Using r2SCAN in VASP, we determine at which strain along [001] under uniaxial stress the mean nearest-neighbour distance of BaAl4 (I4/mmm) comes to 2.8761 Å, within 0.0006 Å. The data set covers the settings -1.5, -0.75, 0, +0.75 and +1.5 % and no others.

A first calculation at 0 % yields 2.8691 Å.

Because stretching a crystal usually moves its atoms apart, a result that is too low tells us which side to search on. The next run uses +1.5 % and gives 2.8762 Å. That result is close enough to the target of 2.8761 Å, and no further runs are needed.